## Finding a wanted Sommerfeld coefficient among crystals that contain vanadium

Among 10 crystals that contain vanadium, one with a Sommerfeld coefficient of 1.9 mJ/(K²·mol of atoms) is sought. The tolerance is 0.1 mJ/(K²·mol of atoms). Candidates are calculated one after the other with PBEsol+DMFT in w2dynamics. All structures had first been relaxed with r2SCAN. The calculations assume a paramagnet at 600 K.

Earlier calculations supply the quasiparticle mass enhancement. The table gives it for every candidate.

```
candidate                 mass enhancement
Hf3VCo4 (Im-3m)                      2.396
Nb2V2N5 (Cm)                         1.391
TiTaVN3 (P-6)                        1.191
V3Rh5 (Amm2)                         1.380
ZrHf2VN4 (P3m1)                      1.301
V8N (P4_2/mnm)                       1.346
VSiC2 (R3m)                          1.196
Ta2V2CN (P3m1)                       1.215
SrVO3 (cubic perovskite)             1.640
TiVN2 (P4/mmm)                       2.818
```

Earlier results for crystals that contain vanadium show a trend. Those with a larger quasiparticle mass enhancement mostly have a larger Sommerfeld coefficient. This guides the choice. The rule applies only to crystals that contain vanadium.

VSiC2 is calculated first. Its Sommerfeld coefficient is 1.6 mJ/(K²·mol of atoms). That is too low. The next candidate has a larger quasiparticle mass enhancement. It is Ta2V2CN, with a quasiparticle mass enhancement of 1.215. It gives 1.4 mJ/(K²·mol of atoms). For Ta2V2CN, the value went the wrong way. The rule of thumb failed here. The quasiparticle mass enhancement alone does not decide. The search continues. Being below the target, this result leads us to ZrHf2VN4, which has a larger quasiparticle mass enhancement of 1.301. The calculation returns 1.9 mJ/(K²·mol of atoms). This is the crystal sought. The search is complete.